This section describes a search for the biaxial strain in its plane at which the calculated mean nearest-neighbour distance of GeSe (single layer) equals 2.5117 Å within 0.0005 Å. All runs used PBEsol as implemented in GPAW. Runs are available at -2, -1, 0, +1 and +2 % and at no other settings.

At 0 %, the calculated value is 2.5056 Å. Since the first value is below the target and its dependence on the setting is not yet known, a second run at +2 % was made. The result is 2.5010 Å. From the last two runs, a linear estimate puts the target at approximately −2.7 %. At −2 %, the closest available setting, the value is 2.5119 Å. This meets the target within the tolerance, and the search is therefore complete.